A series of PBEsol calculations with VASP was used to identify the share of Cl replaced by Br at which the band gap of CsMgCl3 (R-3m) comes to 3.856 eV, within 0.060 eV. Calculations are available only at the following settings: 0, 11.1, 55.6, 77.8 and 100 %.

At 11.1 %, the calculation gives 4.632 eV.

The result is too high. Because one run does not reveal the trend, a further calculation at 55.6 % was carried out, giving 4.106 eV.

A straight line through the last two runs reaches the target at about 77 %. The nearest available setting, 77.8 %, gives 3.886 eV.

The result is within the tolerance, so no further runs were required.